## Biaxial strain in the (110) plane required for a target maximum zone-centre phonon frequency without LO shift in GaAs (zinc blende)

The question considered is which biaxial strain in the (110) plane brings the maximum zone-centre phonon frequency without LO shift of GaAs (zinc blende) to 267 cm⁻¹, with a tolerance of 1 cm⁻¹. It is answered by PBE calculations in GPAW 26.7.0. Results exist for the settings -1.5, -0.75, 0, +0.75 and +1.5 % only. Intermediate settings were not computed.

Starting at +1.5 %, the value obtained is 251 cm⁻¹. A value that is too low at the outermost setting leaves only one direction open. This was the outcome of the first run, and the search continued with 0 %, which gave 257 cm⁻¹. The previous step approached the target without reaching it. A run further on, at -0.75 %, yields 262 cm⁻¹. From the last two points, a linear estimate puts the target at roughly -1.50 %. The nearest setting is -1.5 %, where the result is 267 cm⁻¹. As the result falls within the tolerance, the search is complete.

For reference, every run described above is collected in the table below, in chronological order.

```
strain (%)  max. phonon at Γ, no LO shift (cm⁻¹)
1.5                                          251
0                                            257
-0.75                                        262
-1.5                                         267
```